## Screening crystals of space group P3m1 for a target elastic constant C11

We search 13 crystals of space group P3m1 for one with an elastic constant C11 of 69.22 GPa (to within 10.00 GPa), calculating candidates one by one with MACE-MPA-0 in MACE 0.3.16. From earlier calculations, the candidates have the following values of volume per atom.

```
candidate      volume per atom (Å³)
HfTiVN3                        10.0
TaW5N6                         11.9
AlB3As2N2                      11.4
MgCdHg8Se10                    30.6
MgCd2Co3O6                     13.7
InBPN                          14.2
ZrSi3Ge2C2                     15.1
Cd4Te2SeS                      32.4
Zn4Hg4TeSe3S4                  26.1
TiNbN2                         12.4
LiAlS2                         20.1
Al3AsP2                        21.5
Hf2Mo2CN3                      11.3
```

We are guided by a trend from earlier results for crystals of space group P3m1: a larger volume per atom mostly comes with a lower elastic constant C11.

ZrSi3Ge2C2 comes first, and its elastic constant C11 is 191.39 GPa.

The result is above the target. Next is Al3AsP2, with a larger volume per atom of 21.5 Å³, giving 157.15 GPa.

The value is above the target. The next candidate should have a larger volume per atom. Zn4Hg4TeSe3S4 has 26.1 Å³, and it gives 71.39 GPa.

This is the crystal we were after, which completes the search.